A minimum direct gap of 4.437 eV, within 0.010 eV, is targeted for CaGeH2O4 (I-42d) by varying the pressure. All runs were made in GPAW with PBEsol. Calculations can be carried out at 0, 3, 6 and 9 GPa only.

Starting at 0 GPa, the result is 4.228 eV.

6 GPa was taken next, giving 4.431 eV. This follows because the first run, made at an extreme setting, was too low, so only settings on one side were left. The result is close enough to the target of 4.437 eV, and two runs were needed in total.